Which of the crystals of space group Amm2 has the wanted bulk modulus

Which of these 9 crystals of space group Amm2 has a bulk modulus of 118 GPa, within 3 GPa? I answered this with PBEsol calculations in VASP 6.6.1, one candidate after another. I list the mean nearest-neighbour distance of each candidate here, as known from earlier calculations.

```
candidate,mean nearest-neighbour distance (Å)
La2InSi,2.96
Al4SbAs3,2.49
La2ZnSi,2.82
Al3BP3N,1.96
Al3InSb2As2,2.56
MgZn2CdO4,1.99
La2AlSi,2.86
HfTi3N2,2.09
TiAl4Mo,2.66
```

I rely on a trend seen in earlier results for crystals of space group Amm2: those with a larger mean nearest-neighbour distance mostly have a lower bulk modulus.

The first run, on La2InSi, gives 59 GPa.

The result is too low. Next is Al3InSb2As2, whose mean nearest-neighbour distance is smaller at 2.56 Å, and it gives 58 GPa.

Al3InSb2As2 did not behave as the rule of thumb predicts and moved the value away from the target. I conclude that the mean nearest-neighbour distance is not everything and continue. To bring the value up I go to a smaller mean nearest-neighbour distance: MgZn2CdO4 at 1.99 Å gives 114 GPa.

That is too low, so I take a crystal with a smaller mean nearest-neighbour distance: Al3BP3N, with 1.96 Å. It gives 119 GPa.

That matches the target of 118 GPa, so the search ends here after four runs.